The volume per atom of ZnPt (P4/mmm) is calculated at several values of pressure with LDA in GPAW 26.7.0, until it reaches 13.25 Å³ to within 0.02 Å³. The settings open to calculation are limited to 0, 2.5, 5 and 7.5 GPa.

The initial calculation, at 2.5 GPa, returns 13.38 Å³. At this stage the result is too high. It is known that pressure lowers the volume per atom, so the search moved to 7.5 GPa, which gave 13.11 Å³. On a linear estimate from the two latest runs, the target lies near 4.9 GPa. The nearest setting is 5 GPa, giving 13.24 Å³. That is close enough to the target of 13.25 Å³, and the search stops after three runs.